At which biaxial strain in the (0001) plane does the density of TiSiC2 (R3m) reach 3.499 g/cm³, within 0.008 g/cm³? Calculations with PBEsol in VASP 6.6.1 answer this. Runs are possible only at -1.5, -0.75, 0, +0.75 and +1.5 %.

A first run at 0 % yields 3.580 g/cm³. The value is too high, and stretching a crystal usually lowers its density. The next setting is therefore +0.75 %, with a result of 3.541 g/cm³.

Drawing a straight line through the last two runs puts the target at about +1.56 %. The run at +1.5 %, nearest to it, gives 3.503 g/cm³. With this result inside the tolerance, the search for 3.499 g/cm³ is complete.